# Search of crystals that contain indium for a target volume per atom

Objective: identify which of 12 crystals that contain indium has a volume per atom of 13.34 Å³, within 0.60 Å³. The volume per atom is calculated with r2SCAN in the unnamed code, one candidate at a time. Known mean atomic mass for all candidates:

| candidate | structure | mean atomic mass (u) |
|---|---|---|
| YSc2In3N6 | P4mm | 50.6 |
| In2Ni3Ag | P6/mmm | 85.6 |
| AlGaInSb3 | Cm | 96.1 |
| GaInAg2TeSe3 | P1 | 95.6 |
| AlInAs2 | Pmn2_1 | 72.9 |
| YIn3N4 | Pm-3m | 61.2 |
| Hf2InN | P6_3/mmc | 121.5 |
| In3Ni | P6_3/mmc | 100.8 |
| CaIn2O4 | spinel | 47.7 |
| In8CoCuPd2 | I4/mmm | 104.5 |
| GaInAg2O4 | C2/m | 58.0 |
| ScNbInC | P6_3mc | 66.2 |

Within crystals that contain indium, earlier results link a higher mean atomic mass to a larger volume per atom in most cases. The selection relies on this.

The first candidate is YSc2In3N6, with a volume per atom of 12.61 Å³.

Since the value falls short of the target, GaInAg2O4 is chosen next for its higher mean atomic mass of 58.0 u. Result: 13.33 Å³.

This crystal meets the target of 13.34 Å³ within tolerance. The search ends after two runs.